Here we look for a crystal with a formation energy of -3.49 eV/atom, within 0.04 eV/atom, among 9 crystals of space group P-3m1. One candidate at a time is calculated with PBE+U using VASP.

Earlier calculations give the volume per atom of each candidate, listed in the table below.

```
candidate    volume per atom (Å³)
Sr5Ta2V2O15                 12.98
Sr5V3Co2O14                 13.84
Ba3Ta2VO9                   14.14
RbCrW2O8                    18.85
Al2FeF9                     12.94
Eu2Cu5Si8                   17.10
Na3YV2O8                    15.23
VFe2F9                      14.94
RbK2V3O8                    15.79
```

Since earlier results for crystals of space group P-3m1 show that a larger volume per atom mostly comes with a higher formation energy, the volume per atom gives us a hint about where to look. The first candidate is RbCrW2O8, and its formation energy comes out as -2.22 eV/atom. That is too high, so next is a crystal with a smaller volume per atom: RbK2V3O8, at 15.79 Å³. It gives -2.44 eV/atom. Because the result is too high, we choose Sr5V3Co2O14, whose volume per atom of 13.84 Å³ is smaller. Its result is -2.69 eV/atom. The value lies above the target. A crystal with a smaller volume per atom is therefore next: Al2FeF9, whose volume per atom is 12.94 Å³. It gives -3.47 eV/atom. This crystal matches the target, which ends the search after four runs.